We search 11 crystals that contain sulfur for one with a band gap of 2.0 eV. A deviation of up to 0.1 eV is accepted. Each candidate is calculated in turn with PBE+D3 in Quantum ESPRESSO. All structures had already been relaxed with PBE+D3(BJ). This is a different method from the one used for the values. The mean atomic mass of all candidates is already available. It is listed below.

```
candidate  structure  mean atomic mass (u)
BiSbS2          P3m1                    99
InS            P-6m2                    73
SiS2            Ibam                    31
SnS2       CdI2 type                    61
TeS2              C2                    64
BiSbTe2S         R3m                   124
ZnCdP2S6          C2                    43
Bi2TeSeS         R3m                   131
Sb2S3           C2/m                    68
Cd3SeS2        P-3m1                    80
In4Se3S        P-6m2                    91
```

We use a rule from earlier results for crystals that contain sulfur. In these crystals, the band gap mostly falls as the mean atomic mass rises. So a higher mean atomic mass points to a smaller band gap.

The search begins with TeS2, which gives 0.9 eV.

The value is too low. We therefore choose a crystal with a lower mean atomic mass. That crystal is ZnCdP2S6, with 43 u. It gives 2.0 eV.

The result lies within the tolerance. So this is the crystal sought.